**Tuning the density of KAu3S2 (C2/m) through the biaxial strain in the (001) plane**

The task was to set the biaxial strain in the (001) plane so that KAu3S2 (C2/m) had a density of 6.964 g/cm³, within 0.010 g/cm³. Calculations with PBE in Quantum ESPRESSO 7.5 answered it. The answer had to come from runs at -2.25, -1.5, -0.75 and 0 %. Those were the only settings allowed.

At 0 %, the first run gave 6.843 g/cm³. The current value was too low. The next step followed from the fact that stretching a crystal usually lowers its density. We chose -0.75 %. It gave 6.903 g/cm³. The linear estimate from the last two runs was about -1.51 %. The nearest setting we could use was -1.5 %. There the value was 6.969 g/cm³. That met the tolerance. The search was over after three runs.